Candidates from 9 crystals of space group I-4m2 that contain ruthenium are calculated one by one with PBEsol in the unnamed plane-wave code until one has a Young's modulus of 107.42 GPa within 4.00 GPa. Earlier calculations give the following values of formation energy for the candidates.

| candidate | formation energy (eV/atom) |
|---|---|
| TiPtRuSi2 | −0.6706 |
| Cu2AgRu | 0.4618 |
| HfPtRuSi2 | −0.8321 |
| TiCuAgRu | −0.1114 |
| HfNiRuSi2 | −0.7746 |
| HfPdRuSi2 | −0.7551 |
| ZrPtRuSi2 | −0.9171 |
| TaAl2Ru | −0.3230 |
| TiAgRu2 | 0.0604 |

Since earlier results for crystals of space group I-4m2 that contain ruthenium show that a higher formation energy mostly goes with a lower Young's modulus, the choice follows this trend.

We start with HfNiRuSi2, whose Young's modulus comes out as 249.89 GPa. A higher formation energy should lower the result, so Cu2AgRu (0.4618 eV/atom) is calculated next, giving 106.77 GPa. This crystal matches the target of 107.42 GPa within tolerance and is the one sought, found after two runs.